### FeNiSn2 (P6/mmm): lattice parameter c against pressure

At which pressure does the lattice parameter c of FeNiSn2 (P6/mmm) reach 8.7311 Å, within 0.0100 Å? Calculations with PET-OMat-S in UPET answer this. Runs are possible only at 0, 3, 6 and 12 GPa.

We start at 3 GPa. The result is 8.6563 Å.

The current value is too low. The next setting follows from physics, because pressure usually shortens the lattice parameters. We choose 0 GPa. It yields 8.7358 Å.

The target of 8.7311 Å is reached at 0 GPa, where the value is 8.7358 Å.